Calculations with PBEsol in VASP are used to find the thickness of a film with (110) faces at which the mean nearest-neighbour distance of BP (zinc blende) comes to 1.9198 Å, within 0.0010 Å. The available runs cover 6.4, 8, 9.6 and 11.2 Å and nothing in between.

We start at 11.2 Å and obtain 1.9294 Å.

An extreme setting was tried first, and the result was too high. The settings on the far side of it do not exist, so the search turns to 8 Å. This run gives 1.9203 Å.

The value meets the target of 1.9198 Å within the tolerance. The search is complete after two runs.